The mean nearest-neighbour distance of Al2SbAs (R3m) was calculated with VASP 6.6.1 at the PBE level for several values of the biaxial strain in the (0001) plane, until a value of 2.538 Å was reached within 0.001 Å. No runs are possible at settings other than -2.4, -1.6, -0.8 and 0 %.

A first run at 0 % gave 2.542 Å.

The value obtained so far was too high. Since stretching a crystal usually moves its atoms apart, the search moved to -0.8 %, which gave 2.535 Å.

Although the target of 2.538 Å is bracketed by the results for the neighbouring settings -0.8 % and 0 %, both deviate from it by more than the tolerance. The best agreement is found for -0.8 %, with 2.535 Å. By linear interpolation, the target would be reached at roughly -0.46 %.